For GaCuO2 (P3m1), I searched for the pressure that gives a density of 5.583 g/cm³ within 0.020 g/cm³, using PBE in VASP 6.6.1. Only 0, 2, 4 and 6 GPa can be run, and nothing in between.

I began at 4 GPa and got 5.679 g/cm³.

The value so far is too high. Since pressure raises the density, the next setting to try is 2 GPa, which gives 5.575 g/cm³.

The target was 5.583 g/cm³, and this result is within the tolerance, which ends the search.

For exactly 5.583 g/cm³, interpolation between the runs gives about 2.15 GPa.